### Which strain along [111] under uniaxial stress gives SrTiO3 (cubic perovskite) the wanted volume per atom

I want to know at which strain along [111] under uniaxial stress the volume per atom of SrTiO3 (cubic perovskite) reaches 11.86 Å³, within 0.02 Å³. I answer this with rigid-ion Morse calculations in LAMMPS 22 Jul 2025. The available runs cover -3, -1.5, 0, +1.5 and +3 % and nothing in between.

The run at −1.5 % comes out at 11.97 Å³.

At this point the value was too high, and it is known that stretching a crystal usually gives it more volume. Following that, I tried −3 %, which gave 11.86 Å³.

That is within the tolerance, so I ended the search here after two runs.